**Search over strain along the line at right angles to a shortest lattice vector under uniaxial stress for a chosen minimum direct gap of WS2 (single layer)**

Calculations with HSE06@PBE in GPAW 26.7.0 are used to find the strain along the line at right angles to a shortest lattice vector under uniaxial stress at which WS2 (single layer) has a minimum direct gap of 2.462 eV, within 0.007 eV. These calculations start from structures relaxed with another method, PBEsol. Runs are available only at the following settings: 0, +0.5, +1 and +2 %.

The initial run is made at 0 % and gives 2.493 eV.

With the first run at an end of the range and its value too high, only one direction is left to explore. The workflow continues with +1 %: 2.424 eV.

The last two runs define a straight line that meets the target at about +0.45 %. The nearest possible setting, +0.5 %, yields 2.458 eV.

The target of 2.462 eV is met within the tolerance after three runs.